# Lattice parameter a of MgGeN2 (R3m) against pressure, aiming for a target value

Runs with PET-OMAD-S in UPET 0.3.1 are used to pin down the pressure at which the lattice parameter a of MgGeN2 (R3m) equals 3.1372 Å, to within 0.0050 Å. The set-up allows 0, 5, 10 and 15 GPa only, so any answer has to come from one of these.

Starting at 0 GPa, the result is 3.2023 Å. 10 GPa was chosen next because pressure usually shortens the lattice parameters and the last value was too high. It comes out at 3.1345 Å. Inside the tolerance, so no further runs are needed. Two runs in all. Between the runs, an interpolation puts the exact value of 3.1372 Å at about 9.60 GPa.